Which of 15 crystals of space group Pmmm that contain platinum reaches a density of 12.2 g/cm³, within 0.2 g/cm³? We answer this with r2SCAN in the unnamed plane-wave code, calculating one candidate at a time. Each candidate comes with a known mean atomic mass, listed below.

\begin{tabular}{lr}
\hline
candidate & mean atomic mass (u) \\
\hline
Zn4Ni2PdPt & 85.1 \\
Al4NiPt2Ru & 82.2 \\
ZnAgPt2 & 140.9 \\
Cu3Pt & 96.4 \\
Fe2Co3Ni2Pt & 75.1 \\
TiPtSi2 & 74.8 \\
Fe3Ni8Pt & 69.3 \\
PtRu3 & 124.6 \\
VPdPt & 117.5 \\
Al4NiPtIrRu & 81.9 \\
Zn2NiPt & 96.1 \\
AgPtW3Mo3 & 142.8 \\
Mn2PdPt & 102.8 \\
NiPtW2 & 155.4 \\
Ag3Pt & 129.7 \\
\hline
\end{tabular}

Among crystals of space group Pmmm that contain platinum, a higher mean atomic mass mostly goes with a higher density, according to earlier results. The search uses this to pick candidates.

First, we calculate Zn4Ni2PdPt and obtain 11.0 g/cm³.

Too low, so we choose Zn2NiPt, whose mean atomic mass is higher at 96.1 u. Its result is 12.3 g/cm³.

This crystal reaches the target of 12.2 g/cm³ within the tolerance, and the search stops.